Search over strain along [0001] under uniaxial stress for NaHF2 (R-3m). Target volume per atom: 12.553 Å³ within 0.006 Å³. Each run is a MACE-MPA-0 calculation in MACE 0.3.16. The available settings are -3.6, -2.4, -1.2 and 0 %. No others can be run.

The search starts at −2.4 %, which gives 12.598 Å³.

Current value: too high. Since stretching a crystal usually gives it more volume, the search moves toward −3.6 %. The run at −3.6 % gives 12.556 Å³.

The value is within the tolerance. The target was 12.553 Å³. Runs made: two runs.